There are 13 crystals that contain oxygen. We need one with a band gap of 2.19 eV within 0.20 eV. Each candidate is run separately with HSE06@PBE in GPAW. The crystal structures were relaxed beforehand with r2SCAN+D3(BJ).

Candidates and their known mean atomic mass:

| candidate | mean atomic mass (u) |
|---|---|
| SnO (Cmce) | 67.35 |
| ZnCdSn2O4 (Imm2) | 59.90 |
| H2O (I4_1/amd) | 6.00 |
| AlHO2 (Cmc2_1) | 15.00 |
| ZnSn3O4 (Pmm2) | 60.69 |
| LaIO (P4/nmm) | 93.94 |
| As2O3 (Fdd2) | 39.57 |
| CdMoTeO6 (P-42_1m) | 47.99 |
| PbO (P4/nmm) | 111.60 |
| SbAsO4 (P2_1/m) | 43.45 |
| TeH2O3 (P1) | 29.60 |
| Hg2MoO4 (P2_1/c) | 80.16 |
| HgO (Pnma) | 108.29 |

In earlier results for crystals that contain oxygen, mean atomic mass and band gap mostly move in opposite directions. A higher mean atomic mass points to a smaller band gap. The next candidate is picked on that basis.

First candidate: LaIO. Its band gap is 5.17 eV.

Too high. Next is a crystal with a higher mean atomic mass: PbO, at 111.60 u. It gives 1.95 eV.

Linear estimate from the last two results: mean atomic mass near 110.28 u. Closest remaining candidate: HgO, at 108.29 u. Result: 2.17 eV.

This is the crystal that was looked for. The search ends after three runs.